**Biaxial strain in the (0001) plane as a handle on the strain normal to the plane of Li3LaBi2 (P-3m1)**

We look for the biaxial strain in the (0001) plane at which Li3LaBi2 (P-3m1) has a strain normal to the plane of -0.883 %, within 0.090 %, using r2SCAN+D3(BJ)-ATM in the unnamed code. The set of possible settings is limited to -2, -1, +1 and +2 %.

We start at -2 % and obtain 0.965 %. Our value is too high. It is known that a crystal that is stretched in a plane usually gets thinner across it. Following that, we try -1 % and obtain 0.479 %. A straight line through the two latest results hits the target at about +1.8 %. The closest setting is +2 %, with a result of -0.916 %. This is within the tolerance, so the search ends here.